I am searching 11 crystals of space group Amm2 for an effective hole mass of 1.62 mₑ, within 0.06 mₑ, calculating one candidate at a time with PBE in VASP.

Listing the band gap of each candidate, taken from calculations done before:

| candidate | band gap (eV) |
|---|---|
| BaZr2PbO6 | 3.403 |
| RbLaZr2O6 | 3.195 |
| Zr3HfS8 | 0.864 |
| Mg3Cd5Te8 | 1.152 |
| Sc2Al3InN6 | 0.637 |
| NaLaZr2O6 | 3.468 |
| RbNa2S3 | 1.180 |
| Cs2Pb2Cl5F | 2.528 |
| RbLiTa2O6 | 2.521 |
| B4Sb3P | 0.472 |
| KLaZr2O6 | 3.268 |

Among crystals of space group Amm2, a larger band gap has mostly gone with a larger effective hole mass in earlier results, so I let that guide the choice.

Candidate 1 is Zr3HfS8. Result: 0.39 mₑ. Below target. Next candidate: RbLaZr2O6, band gap 3.195 eV, which is larger. It gives 1.44 mₑ. Too low. I moved to BaZr2PbO6, whose band gap is larger (3.403 eV), and got 1.66 mₑ. Close enough to 1.62 mₑ. This is the one.